Which of 13 crystals of two elements comes to an elastic constant C11 of 56.36 GPa, give or take 9.00 GPa? To find out, PET-OMAD-S calculations in UPET are run for one candidate at a time.

Earlier calculations give the volume per atom of each candidate, as listed in the table below.

| candidate | structure | volume per atom (Å³) |
|---|---|---|
| LiAs | P4/mmm | 15.68 |
| TaAs | I4_1md | 17.08 |
| MgTe | rock salt | 25.72 |
| MoAs | I4_1md | 15.87 |
| CaTl3 | Cu3Au type | 26.99 |
| RhTe | NiAs type | 19.69 |
| LuPd | CsCl type | 19.57 |
| LiCu2 | CdI2 type | 11.82 |
| V3Ge | Pm-3n | 13.00 |
| SrC2 | I4/mmm | 18.43 |
| CsI | CsCl type | 45.62 |
| TiSi | rock salt | 15.88 |
| MoN2 | P6_3/mmc | 9.30 |

Within crystals of two elements, previous results suggest that a larger volume per atom usually comes with a lower elastic constant C11, so the volume per atom serves as a guide.

1. First to be calculated is MoAs, which comes out at 272.74 GPa.
2. That is too high, so a crystal with a larger volume per atom is chosen next: CaTl3, whose volume per atom is 26.99 Å³. It gives 51.99 GPa.

With this the result falls inside the tolerance, which identifies the crystal that was looked for.